Using MACE-MPA-0 in MACE, the formation energy is calculated candidate by candidate until one of the 10 crystals that contain ruthenium comes within 0.09 eV/atom of -0.61 eV/atom. For each candidate, the mean nearest-neighbour distance is already known from earlier calculations:

| candidate | mean nearest-neighbour distance (Å) |
|---|---|
| SrCaRu2O6 (I-42m) | 2.10 |
| Co3Au3Ru2 (P4mm) | 2.59 |
| AlRu (CsCl type) | 2.61 |
| BaSrTiRuO6 (F-43m) | 2.16 |
| Zr2Ru2AsP (P-6) | 2.57 |
| CoRuSi4 (I4_1/amd) | 2.35 |
| CoNiRu (I4mm) | 2.53 |
| RuMo4 (I4/mmm) | 2.71 |
| Co2Pt3Ru2Si2Ge2 (P3m1) | 2.45 |
| RuMo (Pmma) | 2.70 |

Earlier results for crystals that contain ruthenium show that those with a larger mean nearest-neighbour distance mostly have a higher formation energy. This guides the choice of candidates.

A first calculation for Zr2Ru2AsP yields a formation energy of -0.98 eV/atom. The result falls short of the target. Moving to a larger mean nearest-neighbour distance, the next candidate is AlRu (2.61 Å), which gives -0.67 eV/atom. This crystal is the one that was looked for, found after two runs.